**Target minimum direct gap of Pb2O3 (Cmcm) and the corresponding thickness of a film with (010) faces**

The question is at which thickness of a film with (010) faces the minimum direct gap of Pb2O3 (Cmcm) comes to 1.16 eV, within 0.02 eV. It was answered by calculations with vdW-DF2 using SIESTA 5.4.2. Relaxation of the crystal structures had been carried out with PBEsol before these calculations. The settings available for the runs are limited to 5.5, 11.1, 16.6 and 22.2 Å.

At 16.6 Å, the first calculation yielded 1.20 eV.

The result exceeds the target. Since one run cannot indicate the direction, a further run was made at 11.1 Å, which yielded 1.27 eV.

The direction proved wrong, and a run on the opposite side at 22.2 Å gave 1.16 eV.

As this falls within the tolerance, no further settings were examined.